### Finding the share of Pd replaced by Ni that gives CuPd2Sn (Pmmm) the wanted density of states near the Fermi level

For CuPd2Sn (Pmmm), I'm looking for the share of Pd replaced by Ni that gives a density of states near the Fermi level of 0.548 states/eV per atom ± 0.004 states/eV per atom, using r2SCAN in VASP 6.6.1. For this check, the available settings are 0, 25, 62.5, 87.5 and 100 %, so the answer has to come from one of those.

Run 1 at 0 % comes out at 0.440 states/eV per atom.

The value from the first run is too low, and that run used the end setting of the range. So the only settings worth trying are on the opposite side. With 62.5 % the result is 0.515 states/eV per atom.

The last two runs, joined by a straight line, hit the target at roughly 90 %. 87.5 % is the nearest setting I can use, and it gives 0.535 states/eV per atom.

Good direction, too small a step. At 100 % the result is 0.546 states/eV per atom.

This one is inside the tolerance, and the search ends with four runs.